The mean nearest-neighbour distance of Sc4AlN5 (R-3m) is to reach 2.214 Å, within 0.003 Å, by a suitable choice of biaxial strain in the (0001) plane. Calculations with PET-OMAD-S in UPET find it. The search is restricted to -2.4, -1.2, 0, +1.2 and +2.4 %, since no other settings can be run.

Start at -2.4 %: the result is 2.157 Å.
With the value too low and given that stretching a crystal usually moves its atoms apart, the search moves to -1.2 %. Result: 2.171 Å.
A straight line through the last two runs reaches the target at about +2.5 %. The nearest available setting is +2.4 %, which gives 2.214 Å.
The result meets the target 2.214 Å within the tolerance, so no further run is needed.